Picking from crystals that contain lead the crystal closest to a target band gap

Target: a band gap of 2.18 eV, give or take 0.09 eV. Candidates: 14 crystals that contain lead. Method: r2SCAN in GPAW, one crystal per run. Structure relaxation was done separately, with PBE.

For each candidate we already have the mean atomic mass:

```
candidate,mean atomic mass (u)
AuGe2Pb2 (Aea2),151
BaTi2PbO6 (P4mm),54
ZnPb2Te2S (P3m1),128
PbTiO3 (cubic perovskite),61
CdPbS2 (P4/mmm),96
TaPbSe2 (P-6m2),137
Pb2SeS (R3m),131
SrZrHfPbO6 (R3m),66
ZnPbSeS (P3m1),96
AuSn2Pb2 (Aea2),170
LiPbBO4 (I-4),41
Na2PbPN (P4/mmm),60
AgPbOF (P4/nmm),88
SnPbTeS (R3m),121
```

Earlier results on crystals that contain lead link the two properties. Where the mean atomic mass is higher, the band gap is mostly smaller, and this guides which candidate to try.

The first crystal calculated is AgPbOF. Result: 1.27 eV.

The value falls short. A lower mean atomic mass should help, so BaTi2PbO6, at 54 u. It gives 2.21 eV.

So this is the crystal we were looking for.